Target: an electron affinity of 4.119 eV, within 0.060 eV. Candidates: 15 films with (010) faces that contain tellurium. Method: r2SCAN in VASP, one candidate per run. Before these calculations, all structures had been relaxed with PBE.

The table lists the band gap for each candidate, taken from earlier calculations.

```
candidate         crystal structure    film  band gap (eV)
Sb4Te5Se(010)                  C2/m   4.2 Å           1.63
SnPbTeS(010)                     Cm   8.8 Å           1.18
GeSnSb2Te5(010)                  Cm   6.2 Å           0.81
Na2Te(010)                     Pnma   9.6 Å           2.20
TlAgTe(010)                    Pnma   9.9 Å           1.53
GeSnTeS(010)                     Cm   8.4 Å           1.01
Ge2TeS(010)                      Cm   4.0 Å           1.23
Ge3TeSeS(010)                    Cm  10.0 Å           0.86
BiSb3Te3Se3(010)                 Cm   8.3 Å           1.12
Pb5TeS4(010)                   C2/m   8.6 Å           1.57
Zn2Hg3Te4Se(010)                 Cm   9.0 Å           1.17
TeO2(010)                P2_12_12_1  10.2 Å           3.26
Pb3TeSe2(010)                  C2/m  13.4 Å           0.98
Ge2SnTe3(010)                    Cm   8.6 Å           0.79
Mg2TeS(010)                      Cm  10.8 Å           2.86
```

The choice draws on earlier results for films with (010) faces that contain tellurium: there, a larger band gap usually comes with a smaller electron affinity.

First calculated is TlAgTe(010): 3.371 eV. Since the result lies below the target, Ge2SnTe3(010) comes next, with a smaller band gap of 0.79 eV. Its value is 4.078 eV. This is the crystal the search was looking for.